## Finding a crystal with a chosen transverse speed of sound among crystals that contain sodium

A transverse speed of sound of 2.748 km/s, to within 0.080 km/s, is sought among 10 crystals that contain sodium. Each candidate in turn is calculated with MACE-MPA-0 in MACE. The following table lists the volume per atom of the candidates, drawn from calculations carried out earlier.

```
candidate,volume per atom (Å³)
Na4ClF3 (Pm-3m),16.547
NaInO (P4/mmm),16.737
Na2MgSi2O6 (R-3),12.451
NaBSe2 (Amm2),25.422
Na2LaLuS4 (C2/m),24.003
Na2Al3AgO6 (C2/c),10.270
NaLiTa2Se6 (Cmmm),24.043
Na2TiO3 (Immm),10.991
Na2SnBiAsS6 (P3),24.653
NaSn2BiO6 (C2/m),16.922
```

Earlier results for crystals that contain sodium show that those with a larger volume per atom mostly have a lower transverse speed of sound. This trend, which holds for crystals that contain sodium, guides the choice of candidates. First, Na2Al3AgO6 is calculated, giving a transverse speed of sound of 3.934 km/s. Too high, so the search moves to a larger volume per atom. NaSn2BiO6, at 16.922 Å³, yields 2.229 km/s. A linear estimate based on the last two results puts the required volume per atom at about 14.897 Å³. The nearest candidate left is Na4ClF3, with 16.547 Å³, and the calculation gives 2.847 km/s. The result is above the target, which points to a crystal with a larger volume per atom. NaInO, whose volume per atom is 16.737 Å³, gives 2.730 km/s. This is the crystal sought, as its value is close enough to 2.748 km/s.